## Matching a target ionisation energy within films with (100) faces

The aim is to identify, among 13 films with (100) faces, a crystal with an ionisation energy of 7.00 eV within 0.10 eV, calculating the ionisation energy of one candidate after another with PBEsol in VASP. Earlier calculations have already provided the mean nearest-neighbour distance of every candidate, summarised in the table that follows.

| candidate | crystal structure | film | mean nearest-neighbour distance (Å) |
|---|---|---|---|
| Ga5P4N(100) | Imm2 | 7.4 Å | 2.161 |
| Ga3SbAs2(100) | C2 | 12.4 Å | 2.475 |
| ZrHfO4(100) | Cmmm | 10.2 Å | 2.014 |
| GeSnO4(100) | Pmn2_1 | 7.7 Å | 1.902 |
| MgZn3S4(100) | Pmn2_1 | 3.8 Å | 2.256 |
| SiO2(100) | P4_12_12 | 10.1 Å | 1.584 |
| LaBiSe2O(100) | P4/nmm | 8.2 Å | 2.511 |
| CuSbS2(100) | Pnma | 15.0 Å | 2.329 |
| Ca4Bi2O(100) | I4/mmm | 4.7 Å | 2.638 |
| HfSiSe(100) | P4/nmm | 7.2 Å | 2.595 |
| AlGaInAs3(100) | Imm2 | 6.2 Å | 2.494 |
| CaTiO3(100) | Pnma | 5.4 Å | 1.927 |
| Zn2AgBO4(100) | I-42m | 11.8 Å | 1.698 |

Earlier results for films with (100) faces show that those with a larger mean nearest-neighbour distance mostly have a lower ionisation energy, and this guides the choice of candidates.

The crystal MgZn3S4(100) comes first, and its ionisation energy turns out to be 6.36 eV. The value is too low, which points to a smaller mean nearest-neighbour distance. The next choice, ZrHfO4(100) at 2.014 Å, yields 7.00 eV. This result lies within the tolerance, and the crystal is the one sought.